### Which of the crystals that contain lithium has the wanted volume per atom?

This search covers 11 crystals that contain lithium. The target is a volume per atom of 13.6 Å³, within 0.4 Å³. We run PET-OMAD-S in UPET for one candidate at a time.

We already know the mean atomic mass of all candidates. The table gives it.

```
candidate,mean atomic mass (u)
LiLa (P4/mmm),72.9
Li4Sc2TaNbS8 (C2/m),40.5
LiGeBO4 (I-4),22.1
NaLi3Cr2O8 (C2/m),19.7
LiMgIn2 (F-43m),65.2
Li2HCl (P4/mmm),12.6
CaLiAlAg (F-43m),45.5
Li3Pb (Fm-3m),57.0
LiAlSi (half-Heusler),20.7
NaLiSe2 (P3m1),47.0
LiZnCu2 (Heusler),49.9
```

Which candidate comes next? For crystals that contain lithium, earlier results help. A higher mean atomic mass there mostly means a larger volume per atom.

First we calculate LiAlSi. Its volume per atom is 17.1 Å³. This is too high. So we pick a crystal with a lower mean atomic mass: Li2HCl, with 12.6 u. It gives 13.5 Å³. This matches the target of 13.6 Å³. The search ends here.